Among 11 crystals that contain yttrium, the task is to find a crystal whose band gap is 2.6 eV to within 0.1 eV. The band gap is calculated with PBEsol, in VASP, candidate by candidate. Below is the volume per atom of each candidate, taken from earlier calculations.

| candidate | volume per atom (Å³) |
|---|---|
| YCuTe2 (I-42d) | 32.0 |
| Y2ScAlN4 (P-42m) | 14.9 |
| YBiH2O4 (Pm) | 11.6 |
| YIn2Ru3 (P6/mmm) | 18.8 |
| LaYSb2 (P4/mmm) | 31.2 |
| YGaTe2H2 (Pmm2) | 19.0 |
| YSc2AlN4 (Pm) | 13.4 |
| Y2Al2In3N7 (R3m) | 11.9 |
| YIn (CsCl type) | 25.4 |
| K2Y2SO3 (Pm) | 18.3 |
| Sr2YTaO6 (Amm2) | 14.9 |

In crystals that contain yttrium, as earlier results show, a smaller band gap mostly accompanies a larger volume per atom. The search uses this as a guide. The search starts with YCuTe2, which gives 1.0 eV. As the value is below the target, YGaTe2H2 is chosen next for its smaller volume per atom of 19.0 Å³. It yields 0.0 eV. Contrary to the rule of thumb, the result for YGaTe2H2 moves away from the target, so the volume per atom is only a rough guide. The search continues. As the value is below the target, YBiH2O4 is chosen next for its smaller volume per atom of 11.6 Å³. It yields 2.6 eV. Close enough to 2.6 eV, so this crystal is the one looked for.